Calculations with rVV10 in VASP serve to find the share of S replaced by Se at which the gap between filled and empty levels of SiS2 (CdI2 type) equals 1.212 eV within 0.003 eV. Calculations are available only at 0, 2.08, 3.12 and 5.56 %.

Starting at 0 %, the result is 1.299 eV. The first run, at the extreme end of the available settings, gives a value above the target, so only the settings on one side remain. The next is 3.12 %, which gives 1.202 eV. The results at 0 % and 3.12 % bracket the target. A run at 2.08 %, between the two, gives 1.218 eV. Neither 2.08 % nor 3.12 %, adjacent among the available settings, gives a result within the tolerance, although the target of 1.212 eV lies between them. The better of the two is 2.08 %, with 1.218 eV. A straight line through both results meets the target at roughly 2.5 %.